Out of 13 crystals of space group P6_3mc, I want one whose formation energy comes to -0.7144 eV/atom within 0.0400 eV/atom. The calculations use PET-OMat-S in UPET, and I do them for one candidate at a time. The table below lists the mean nearest-neighbour distance of each candidate from earlier calculations.

\begin{tabular}{lr}
\hline
candidate & mean nearest-neighbour distance (Å) \\
\hline
ZnSe & 2.4847 \\
HfTiSbP & 2.5863 \\
MgHgSe2 & 2.6334 \\
SiC3 & 1.6547 \\
ZnSnTe2 & 2.7789 \\
La7Pd3 & 3.0178 \\
TiVWC & 2.2938 \\
AlGaInN3 & 1.9614 \\
Zn3SeS2 & 2.3788 \\
WSiC2 & 1.9358 \\
TaC & 2.0854 \\
KBeSb & 2.7882 \\
NbSiC2 & 1.9695 \\
\hline
\end{tabular}

Earlier results for crystals of space group P6_3mc show that those with a larger mean nearest-neighbour distance mostly have a lower formation energy. This relation guides the choice among the candidates.

I began with AlGaInN3. Its formation energy comes out as -0.5558 eV/atom. Since the result is above the target, I picked a crystal with a larger mean nearest-neighbour distance: TaC, at 2.0854 Å. It gives -0.1028 eV/atom. The rule of thumb fails for TaC, whose result is further from the target. I note that mean nearest-neighbour distance is not decisive and go on. Since the result is above the target, I picked a crystal with a larger mean nearest-neighbour distance: MgHgSe2, at 2.6334 Å. It gives -0.7087 eV/atom. The result meets the target value -0.7144 eV/atom, so this is the crystal I was looking for.